## Pressure needed for InTe (rock salt) to reach a target Fermi velocity

For InTe (rock salt), the pressure was sought at which the Fermi velocity equalled 10.38 ×10⁵ m/s to within 0.03 ×10⁵ m/s. All runs used r2SCAN+D3(BJ) in GPAW. The available runs covered 0, 0.5, 1 and 2 GPa, and nothing in between or beyond.

Run one was done at 0 GPa and gave 9.87 ×10⁵ m/s.
The search started from an end setting, where the value was found to be too low. This left settings on one side only. 0.5 GPa followed and yielded 10.00 ×10⁵ m/s.
The last two runs, joined by a straight line, indicated about 1.96 GPa. At 2 GPa, the closest available, the result was 10.37 ×10⁵ m/s.
This satisfied the target value, 10.38 ×10⁵ m/s, within the tolerance. The search was stopped after three runs.